Among 8 crystals of four elements, the aim is a minimum direct gap of 3.5 eV within 0.1 eV. Candidates are calculated one after another with G0W0@PBEsol in VASP. Structural relaxation preceded the calculations and was done with PBEsol.

Known values of mean atomic mass for all candidates:

```
candidate	structure	mean atomic mass (u)
YScAl2N4	C2/m	30
Hf4CoIr3Sb4	P-43m	153
YV2BiO8	I-4m2	44
SiGe2SnO8	P2/m	35
ScAlGa2O6	Cm	31
LiSiBSe4	I-4	52
KLaTi2O6	I-42m	37
MgCdHgSe3	P3m1	96
```

For crystals of four elements, earlier results point to a trend: a higher mean atomic mass mostly comes with a smaller minimum direct gap. The choice of candidates follows it. The search begins with ScAlGa2O6, which gives 5.3 eV. The next candidate, MgCdHgSe3, has a higher mean atomic mass (96 u), as the last result was too high. It gives 0.8 eV. From a linear estimate through the last two results, the target lies near a mean atomic mass of 57 u. The closest remaining candidate is LiSiBSe4, at 52 u, which gives 3.6 eV. Since the result falls within the tolerance of the target, this crystal is the answer and the search ends.